### Adjusting strain along [1-100] under uniaxial stress to reach a target band gap for YSc3Ga3In2N9 (P31m)

Search over strain along [1-100] under uniaxial stress for YSc3Ga3In2N9 (P31m): the band gap should come to 1.76 eV within 0.01 eV. Calculations: PBEsol, Quantum ESPRESSO 7.5. Only the settings -3, -2, -1 and 0 % are open for runs.

Starting at 0 %, the result is 1.81 eV. The first run used a setting at one end of the available range, and its value came out too high. Only settings on one side remain, so the next run uses −2 %. It gives 1.76 eV. That is near enough to 1.76 eV, so the search ends after two runs.